### The biaxial strain in the (0001) plane at which Co2Ni3Si10 (R-3m) reaches the wanted strain normal to the plane

We looked for the biaxial strain in the (0001) plane that brings the strain normal to the plane of Co2Ni3Si10 (R-3m) to 2.072 %, with a tolerance of 0.200 %, using SevenNet-l3i5 in SevenNet. The calculations could be done at -1.6, -0.8, +0.8 and +1.6 % only.

We started at +0.8 % and got −0.949 %. So far the value is too low. We know that a crystal that is stretched in a plane usually gets thinner across it, so the next step was −1.6 %, which gave 2.178 %. This is close enough to 2.072 %, and we are done after two runs.